Objective: one of 11 films with (100) faces with an ionisation energy of 4.78 eV, to within 0.10 eV. Method: SCAN in VASP, one candidate per run. Input structures were relaxed with r2SCAN in a separate step.

Previously calculated band gaps for all candidates are as follows.

```
candidate       crystal structure    film  band gap (eV)
Li2SO4(100)                P2_1/c   8.1 Å          6.643
Al5As3P2(100)               I-4m2   7.9 Å          1.519
MgTaNbO6(100)             P-42_1m   9.5 Å          3.216
RbKS3(100)                 Cmc2_1  14.7 Å          1.698
B3Sb2As(100)                 Imm2   7.2 Å          0.566
CO2(100)                 P4_12_12   8.1 Å          5.347
Sr2TiSnO6(100)               I4/m  11.2 Å          3.067
GaAlAs2(100)               Pmn2_1   6.0 Å          0.562
YScN2(100)                 P4/nmm  10.1 Å          0.861
In3SbAs2(100)               I-4m2   6.6 Å          0.399
LiGaO2(100)                Pna2_1   8.1 Å          2.348
```

For films with (100) faces, a higher ionisation energy is mostly found together with a larger band gap, according to earlier results. Candidates are chosen accordingly. Starting with Sr2TiSnO6(100), the ionisation energy is 6.55 eV. The next candidate, YScN2(100), has a smaller band gap of 0.861 eV, chosen because the last result was too high. Its result is 3.09 eV. Linear estimate: band gap of about 1.938 eV. Among the remaining candidates, RbKS3(100) (1.698 eV) is nearest and yields 4.82 eV. With this result, the crystal matching the target of 4.78 eV is found.